Picking out one of the crystals of space group Cmmm that contain oxygen by its mean nearest-neighbour distance

Here we have 10 crystals of space group Cmmm that contain oxygen, and we want the one whose mean nearest-neighbour distance is 1.89 Å, within 0.01 Å. We'll compute mean nearest-neighbour distance candidate by candidate with rigid-ion Morse in LAMMPS.

The table below gives the mean atomic mass for all candidates, known in advance.

| candidate | mean atomic mass (u) |
|---|---|
| Ba3Zr2SnO9 | 57.14 |
| Si2GeSnO8 | 31.29 |
| SiGe3O8 | 31.16 |
| Sr3Zr2TiO9 | 42.48 |
| ZrTi2SiO8 | 28.59 |
| Ti2Sn3O10 | 40.79 |
| BaSr2Ti3O9 | 40.01 |
| ZrSiGe2O8 | 32.71 |
| ZrGeO4 | 37.98 |
| Ti3SiO8 | 24.97 |

So to pick the next candidate, we lean on what earlier results show for crystals of space group Cmmm that contain oxygen: those with a higher mean atomic mass mostly have a larger mean nearest-neighbour distance. The first candidate is BaSr2Ti3O9, which gives 2.13 Å. Since the result is above the target, we pick Ti3SiO8 with its lower mean atomic mass of 24.97 u. That gives 1.89 Å. So this is the crystal we were looking for.